I need the pressure at which PtTe2 (CdI2 type) has a lattice parameter a of 4.024 Å, with a tolerance of 0.002 Å. To find it I ran PBE+D3(BJ) calculations in VASP at several settings. Runs are available only at 0, 1.5, 3 and 4.5 GPa.

The first run, at 1.5 GPa, gives 4.039 Å. Status: the value is too high. From physics, pressure usually shortens the lattice parameters. I therefore ran 3 GPa next, which returned 4.025 Å. That meets the target within tolerance. I ended the search after two runs.